The pressure at which the lattice parameter b of HfWMoN3 (Imm2) equals 3.880 Å, to within 0.001 Å, is found by calculations in the unnamed plane-wave code with r2SCAN. Admissible settings: 0, 2.5, 5 and 7.5 GPa. No intermediate values can be computed.

The search begins at 0 GPa, where the value is 3.906 Å. The value so far is too high. Since pressure usually shortens the lattice parameters, the next run uses 5 GPa. It gives 3.888 Å.

A line through the last two points meets the target at about 7.2 GPa. The run at 7.5 GPa, the nearest setting, yields 3.880 Å. This meets the target 3.880 Å within the tolerance. The search ends, having taken three runs.